Among 14 point defects in crystals that contain oxygen, one with a substitution energy of −2.4 eV (tolerance 0.4 eV) is sought. Each candidate is calculated in turn at the PET-OMat-S level in UPET.

Values of change in volume per atom for each candidate, from earlier calculations, are listed below.

| candidate | crystal structure | defect | change in volume (%) |
|---|---|---|---|
| AlGaIn2O6 | R3 | Hg-doped, cell of 40 atoms | 5.7 |
| InGaZnO4 | R3m | Nb-doped, cell of 28 atoms | 5.0 |
| GaAgO2 | Pna2_1 | Al-doped, cell of 32 atoms | −1.0 |
| Ca2In2O5 | Ima2 | Sn-doped, cell of 36 atoms | 0.4 |
| ZnBeO2 | I-42d | Ag-doped, cell of 40 atoms | 1.5 |
| Zn2In2CdO6 | R3m | Mg-doped, cell of 44 atoms | −0.1 |
| ZrHf3O8 | Amm2 | Sc-doped, cell of 24 atoms | 0.4 |
| Zr2SiSnO8 | I-4m2 | Al-doped, cell of 48 atoms | 0.8 |
| MgZnSn2O6 | R3 | Al-doped, cell of 40 atoms | −1.7 |
| LaTi2TaO8 | I-4m2 | Sb-doped, cell of 36 atoms | 1.8 |
| Zn2SiO4 | I-42d | Ga-doped, cell of 28 atoms | 2.5 |
| Si2N2O | Cmc2_1 | Ge-doped, cell of 30 atoms | 1.3 |
| SiGe3O8 | Cmmm | Sb-doped, cell of 48 atoms | 2.8 |
| ScGaCu2O4 | P-3m1 | Sn-doped, cell of 32 atoms | 1.1 |

Earlier results show that substitution energies of point defects in crystals that contain oxygen mostly rise with their changes in volume per atom. The choice of candidates follows this.

The first candidate is Hg-doped AlGaIn2O6. Its substitution energy comes out as 8.0 eV.

Since the value is above the target, Al-doped GaAgO2 is chosen next for its smaller change in volume per atom of −1.0 %. It yields −2.9 eV.

Fitting a straight line to the last two points, the target corresponds to a change in volume per atom near −0.7 %. Mg-doped Zn2In2CdO6, at −0.1 %, is the nearest candidate left and yields −2.5 eV.

This meets the target of −2.4 eV, so the search ends with this crystal after three runs.